For SiGeN2O (Cm), the biaxial strain in the (001) plane was sought at which the band gap equals 4.000 eV, within 0.020 eV. The answer was obtained from PBE calculations in GPAW. All structures used here had first been relaxed with PBEsol. Calculations are restricted to the settings -3.6, -2.4, -1.2 and 0 %, and no others can be run.

A first run was made at 0 % and gave 3.835 eV. Since the first run already used an extreme setting and its value came out too low, the search could only continue in one direction. The next run was made at −2.4 %, which gave 4.130 eV. A straight line through the last two runs reaches the target at about −1.3 %. The nearest available setting, −1.2 %, was run next and gave 3.991 eV. The target of 4.000 eV is met within the tolerance, so no further runs were needed.